The target is a density of 8.559 g/cm³ for Pb5Te4S (I4/mmm). A deviation of up to 0.030 g/cm³ is acceptable. We change the pressure and calculate with PBEsol in SIESTA. Only the following settings can be chosen for a run: 0, 1.5, 3 and 4.5 GPa.

First we try 0 GPa. We obtain 8.120 g/cm³. The current value is too low. Here the physics helps, since pressure raises the density. The next setting is therefore 3 GPa. It gives 8.574 g/cm³. This result is within the tolerance. No more runs are needed.